## Debye temperature across crystals of space group I-4: looking for a match to the target

We looked for a crystal among 14 crystals of space group I-4 whose Debye temperature is 273 K, within 20 K, calculating one candidate at a time using PBE in Quantum ESPRESSO 7.5. Below, each candidate is listed with its volume per atom as found in earlier calculations.

| candidate | volume per atom (Å³) |
|---|---|
| SiGe5N8 | 11.301 |
| GaInCdSe4 | 28.182 |
| Si9Sn | 21.660 |
| BeCdSi2P4 | 19.159 |
| ScAl2InN4 | 12.757 |
| LiCdPO4 | 13.706 |
| ZnIn2Se4 | 28.266 |
| Si9Pb | 21.972 |
| Mg2SiSnN4 | 12.487 |
| SiGeS4 | 24.355 |
| KLi2AgF4 | 14.248 |
| Ca2WMoO8 | 13.428 |
| SiGeO4 | 15.840 |
| Sc2CdS4 | 27.452 |

For crystals of space group I-4, previous calculations suggest a simple rule: where the volume per atom is larger, the Debye temperature is mostly lower. The next candidate is picked accordingly.

A first calculation for Ca2WMoO8 yields a Debye temperature of 360 K. Above the target, so the search turns to a larger volume per atom. For SiGeO4, with a volume per atom of 15.840 Å³, the result is 380 K. Here SiGeO4 moved the result away from the target, against expectation from the rule of thumb. The volume per atom alone does not settle it, and we go on. Since the value is too high, the next candidate should have a larger volume per atom. That is BeCdSi2P4, at 19.159 Å³, and it yields 491 K. The result for BeCdSi2P4 moved away from the target, against the rule of thumb, so the volume per atom is not all that matters. The search continues. Since the value is too high, the next candidate should have a larger volume per atom. That is Sc2CdS4, at 27.452 Å³, and it yields 199 K. A linear estimate from the last two results points to a volume per atom near 25.350 Å³. The closest remaining candidate is SiGeS4, at 24.355 Å³, which yields 280 K. This crystal meets the target of 273 K and is the one we wanted. The search took five runs.